## GaAlAs2 (Cm): finding the right biaxial strain in the (100) plane for a target volume per atom

This search looks for the biaxial strain in the (100) plane that brings the volume per atom of GaAlAs2 (Cm) to 22.57 Å³ (tolerance 0.06 Å³). Calculations use PET-MAD-S 1.6 in UPET 0.3.1. The available settings are limited to -1.6, -0.8, 0, +0.8 and +1.6 %, and the answer must be sought among these.

Starting point 0 %, result 22.90 Å³. −1.6 % is the next setting to try, since the current value is too high and stretching a crystal usually gives it more volume. It comes out at 22.32 Å³. Going by a linear estimate, about −0.91 %. The nearest setting is −0.8 %, giving 22.61 Å³. Close enough to 22.57 Å³, so we're done.